## Finding the right minimum direct gap among crystals that contain zinc

Calculations with r2SCAN in GPAW, made one candidate at a time, are used to find which of 10 crystals that contain zinc reaches a minimum direct gap of 4.1 eV, within 0.2 eV. The formation energy of every candidate is known from earlier calculations and is listed here.

| candidate | structure | formation energy (eV/atom) |
|---|---|---|
| MgZnCd2O4 | Cmc2_1 | -1.692 |
| HfZnAu2S4 | I-42m | -0.712 |
| Mg3ZnSi2Ge2O12 | P1 | -2.509 |
| Mg2ZnCd3O6 | P2/m | -1.737 |
| MgZnHgTe3 | Imm2 | -0.599 |
| Zn3Hg5Se4S4 | Cm | -0.470 |
| ZnGeO3 | R-3 | -1.759 |
| Zn2CdSeS2 | P3m1 | -0.851 |
| ZnHg2Te3 | Imm2 | -0.336 |
| MgZnSiO4 | Imma | -2.561 |

For crystals that contain zinc, past results indicate that the formation energy and the minimum direct gap tend to move in opposite directions. A higher formation energy therefore points to a smaller minimum direct gap, which informs the next choice.

The first candidate is MgZnCd2O4, with a minimum direct gap of 1.0 eV.

Too low, so we turn to a lower formation energy, choosing MgZnSiO4 (-2.561 eV/atom), which gives 4.0 eV.

With that result, the search has found its crystal, after two runs.